The aim is to find, among 10 crystals that contain gallium, one with a band gap of 1.37 eV, to within 0.09 eV. Candidates are calculated one after another with LDA, using FLEUR. Structural relaxation was done first, with PBEsol, and the calculations here were run on the resulting structures.

We already have the mean atomic mass for all candidates, as listed here.

```
candidate   structure  mean atomic mass (u)
AlGa2InP4       I-42m                  50.6
Al5GaAsPN4         P3                  30.5
ScAlGa2N4        Cmmm                  33.4
AlGaO3            R32                  28.9
KGaIn2          F-43m                  84.6
GaFe        CsCl type                  62.8
Ga2InP3            Cm                  57.9
GaSbAsP          Pmm2                  74.3
GaInTe2        I4/mcm                 109.9
AlGa5N6          P3m1                  38.3
```

In previous results for crystals that contain gallium, the band gap is mostly smaller when the mean atomic mass is higher. That trend guides which candidate to try.

First calculated: KGaIn2, giving 0.00 eV. Below the target. Next is Ga2InP3, with a mean atomic mass of 57.9 u, which is lower. The calculation gives 0.97 eV. Through the last two results a straight line suggests a mean atomic mass near 46.9 u. AlGa2InP4, at 50.6 u, is the nearest of the remaining candidates and gives 1.36 eV. So this crystal meets the target 1.37 eV, and no further candidates need to be checked.